Finding a target effective hole mass among crystals of space group R-3c

This search goes through 11 crystals of space group R-3c, calculating the effective hole mass of each in turn with r2SCAN in VASP, until one reaches 0.83 mₑ within 0.05 mₑ. From earlier calculations, each candidate has a known band gap:

```
candidate  band gap (eV)
LaScO3             4.631
LaAlSe3            0.982
LaAlO3             4.397
ZnSiO3             3.209
LaAlS3             1.780
Ba4PdO6            1.620
Lu2S3              2.872
MgCO3              5.733
ScInO3             2.513
FeBO3              1.674
InBr3              1.542
```

Guiding the choice is a trend from earlier results for crystals of space group R-3c: those with a larger band gap mostly have a larger effective hole mass.

A first calculation, for LaAlSe3, returns 0.36 mₑ. Below target, so the search moves to a larger band gap: LaAlS3 at 1.780 eV gives 0.49 mₑ. Linear estimate: a band gap near 3.867 eV. The closest remaining candidate is LaAlO3 at 4.397 eV, which yields 1.63 mₑ. Drawing a straight line through the last two points suggests a band gap of roughly 2.561 eV, so ScInO3 (2.513 eV) is next. It gives 0.82 mₑ. This crystal is the one sought, matching 0.83 mₑ. The search ends after four runs.